The target is a band gap of 1.43 eV, within 0.06 eV, and the candidates are 14 crystals that contain zinc. Calculations with PBE+D3(BJ) in VASP 6.6.1 are run for one of them at a time. For the structures themselves we relied on a previous relaxation with PBE. The table below lists the known mean atomic mass of each candidate.

```
candidate          mean atomic mass (u)
ZnAg6Si (Pmm2)                    92.59
ZnHgTeSe (R3m)                   118.14
Zn4CdTe4S (Imm2)                  91.64
Zn4SeS3 (P3m1)                    54.58
Mg2ZnAg (Heusler)                 55.47
ZnO (wurtzite)                    40.69
ZnHgBiBr (P3m1)                  138.71
ZnAlInO4 (R3m)                    38.74
MgZn2O3 (Cm)                      33.84
Ce2Zn17 (R-3m)                    73.25
HgZnTe2 (P-4m2)                  130.29
ZnSnO3 (R-3)                      46.42
ZnHgSeS (P3m1)                    94.25
ZnIn2Se4 (I-42m)                  87.27
```

In earlier results for crystals that contain zinc, the mean atomic mass and the band gap mostly move in opposite directions: a higher mean atomic mass tends to come with a smaller band gap. This informs which candidate we take.

First we calculate ZnIn2Se4 and obtain 0.84 eV.

Too low. The next candidate, Mg2ZnAg, has a lower mean atomic mass of 55.47 u and gives 0.00 eV.

Contrary to the rule of thumb, Mg2ZnAg took us further from the target. The mean atomic mass alone does not decide the outcome, and we carry on. Since the value is too low, we pick a candidate with a lower mean atomic mass. That is MgZn2O3, at 33.84 u, which yields 1.41 eV.

That matches the target of 1.43 eV, so this crystal is the one sought.